Calculations with PBEsol, run in VASP, are used to find the share of B replaced by Al that brings the entropy at 298 K of BP (zinc blende) to 15.1 J/(K·mol of atoms), allowing 0.6 J/(K·mol of atoms) either way. Only certain settings are open to the calculations here, namely 0, 25, 50, 75 and 100 %.

At 75 %, the starting point, the result is 18.8 J/(K·mol of atoms). So far the value is too high, and with a single run there is no telling which direction helps. At 50 %, the second run gives 16.3 J/(K·mol of atoms). The direction was right but the step too short, so the next run goes further, to 25 %, and yields 13.5 J/(K·mol of atoms). Neither 25 % nor 50 % will do, although the target of 15.1 J/(K·mol of atoms) sits between their results. These are neighbouring settings, so nothing in between is available. The best that can be offered is 50 %, at 16.3 J/(K·mol of atoms), while a linear estimate places the ideal setting near 39 %.

The full sequence of calculations, as described above, is set out in the table below.

```
share replaced (%),entropy at 298 K (J/(K·mol of atoms))
75,18.8
50,16.3
25,13.5
```